The aim was to find the biaxial strain in the (010) plane at which the band gap of Si3Ge3N8 (C2) reached 2.61 eV, within 0.02 eV. Each run was a PBE calculation in VASP. No runs were possible at settings other than -1.2, 0, +1.2 and +2.4 %.

At +2.4 %, the first result was 2.46 eV. Starting from an extreme setting gave a value that was too low. With every remaining setting on one side, +1.2 % was tried next, and the result was 2.61 eV. Since this lay within the tolerance, the search was complete.